At which pressure does the volume per atom of WTeS (R3m) reach 20.158 Å³, within 0.040 Å³? To answer this, we ran LDA calculations in GPAW 26.7.0. Keep in mind that results exist only at 0, 0.5, 1 and 2 GPa.

At 1 GPa, the first result is 19.852 Å³. The value so far is too low. Since pressure lowers the volume per atom, the next setting to try is 0.5 GPa, which gives 20.035 Å³. A straight line through the last two runs reaches the target at about 0.16 GPa. The nearest available setting is 0 GPa, which gives 20.239 Å³. The search ends without a match. The target of 20.158 Å³ falls between the results for 0 GPa and 0.5 GPa, two neighbouring settings, and neither comes close enough. The nearest is 0 GPa at 20.239 Å³, and a linear estimate puts the target at about 0.20 GPa.